**Screening crystals of space group Cmc2_1 for a target minimum direct gap**

The target was a minimum direct gap of 3.752 eV, within 0.200 eV. The candidates were 10 crystals of space group Cmc2_1. I calculated one at a time, with GLLB-SC in GPAW. The structures were relaxed first, with PBE. These calculations used them as they were. These are the known mean atomic masses of the candidates:

| candidate | mean atomic mass (u) |
|---|---|
| Al2InN3 | 35.13 |
| GaB2P3 | 30.71 |
| Al2GaN3 | 27.62 |
| HfGeTe4 | 126.92 |
| ScAl2N3 | 23.49 |
| Zn2CdO3 | 48.53 |
| Ga2InP3 | 57.86 |
| Ag2GeS3 | 64.09 |
| TaGaO4 | 52.44 |
| Zn3SO2 | 43.37 |

I chose by mean atomic mass. In earlier results for crystals of space group Cmc2_1, crystals with a higher mean atomic mass mostly have a smaller minimum direct gap.

1. First up was Zn3SO2. The result was 2.737 eV.
2. Too low. Next was Al2GaN3, with a lower mean atomic mass of 27.62 u. The result was 5.079 eV.
3. A straight line through the last two results puts the target at a mean atomic mass of about 36.54 u. Of those left, Al2InN3 comes nearest, at 35.13 u. It gave 3.654 eV.

This one fits, so I stopped here.